# Setting the lattice parameter c of Ti3Nb3C4 (P-3m1) through the pressure

The lattice parameter c of Ti3Nb3C4 (P-3m1) should reach 15.1174 Å, within 0.0100 Å. The pressure needed for this is found from r2SCAN calculations in VASP 6.6.1. Calculations are available only at the following settings: 0, 2.5, 5 and 10 GPa.

The run at 0 GPa comes first and gives 15.3903 Å. It is known that pressure usually shortens the lattice parameters. As the value is too high, the search moves to 2.5 GPa and obtains 15.3115 Å. A straight line through the last two runs reaches the target at about 8.7 GPa. The nearest available setting, 10 GPa, gives 15.1108 Å. At 10 GPa, the result of 15.1108 Å meets the target. In all, three runs were made.